The aim was to find the share of N replaced by As that brings the lattice parameter b of AlGa2N3 (Pm) to 3.16 Å, within 0.04 Å. The calculations used PBEsol in VASP 6.6.1. Runs can be performed at 0, 66.7, 83.3 and 100 %, and at no other setting.

We started at 83.3 % and obtained 3.86 Å. The value was too high, but one run cannot show the direction. We therefore ran a second calculation at 0 % and obtained 3.15 Å. This lies within the tolerance of the target value. No further runs are needed. An interpolation between the runs places the exact value of 3.16 Å at about 1.2 %.